Searching crystals of three elements for a target Young's modulus

We look among 11 crystals of three elements for a Young's modulus of 172.9 GPa within 9.0 GPa, calculating one candidate after another with PBEsol in VASP.

Each candidate's volume per atom, taken from earlier calculations, is listed below.

<table>
<tr><th>candidate</th><th>structure</th><th>volume per atom (Å³)</th></tr>
<tr><td>CaZn3O4</td><td>Amm2</td><td>13.6</td></tr>
<tr><td>Y3CuAu2</td><td>P-3m1</td><td>21.7</td></tr>
<tr><td>LaNbO3</td><td>cubic perovskite</td><td>13.0</td></tr>
<tr><td>LiSc3Pd4</td><td>Im-3m</td><td>16.5</td></tr>
<tr><td>MnRu2Sn</td><td>Heusler</td><td>14.5</td></tr>
<tr><td>ZrNiGe2</td><td>P4/nmm</td><td>15.8</td></tr>
<tr><td>Al3GaAu2</td><td>Pn-3m</td><td>18.1</td></tr>
<tr><td>KNaTe</td><td>P4/nmm</td><td>34.2</td></tr>
<tr><td>CoNiPd</td><td>P3m1</td><td>12.0</td></tr>
<tr><td>MgNi3C</td><td>Pm-3m</td><td>10.7</td></tr>
<tr><td>Cs2MnF6</td><td>Fm-3m</td><td>19.4</td></tr>
</table>

In earlier results for crystals of three elements, volumes per atom and Young's moduli mostly move in opposite directions, a larger volume per atom going with a lower Young's modulus. This guides the choice. The first candidate is LiSc3Pd4, with a Young's modulus of 80.5 GPa. The result is too low. MgNi3C, with the smaller volume per atom of 10.7 Å³, follows and gives 173.6 GPa. So this crystal is the one sought.